Band gap search among crystals that contain potassium

Candidates: 11 crystals that contain potassium. Target band gap 4.7 eV ± 0.2 eV. One calculation per candidate, PBE0@PBE, GPAW 26.7.0. Before the runs, all structures had been relaxed with PBEsol.

Listed below: candidates and mean atomic mass (known beforehand).

| candidate | mean atomic mass (u) |
|---|---|
| K2Si2O5 (I4_1/a) | 24 |
| K3Sb (P6_3/mmc) | 60 |
| RbK3I4 (Pm-3m) | 89 |
| KNa3F4 (Pm-3m) | 23 |
| K4HgAsP (R3m) | 66 |
| KAgO2 (Cmcm) | 45 |
| KLiTaNbS6 (R3) | 51 |
| K2CdCl2F2 (I4/mmm) | 43 |
| K2BrCl (P4/mmm) | 48 |
| K2PtH4 (I4/mmm) | 40 |
| K2HgCl2F2 (I4/mmm) | 55 |

Among crystals that contain potassium, those with a higher mean atomic mass have mostly had a smaller band gap in earlier results, so the search uses mean atomic mass as a guide.

The first candidate, K3Sb, gives 1.6 eV.

This is too low, so the next candidate has a lower mean atomic mass: K2PtH4, with 40 u. It gives 4.6 eV.

This crystal fits. No further candidates checked.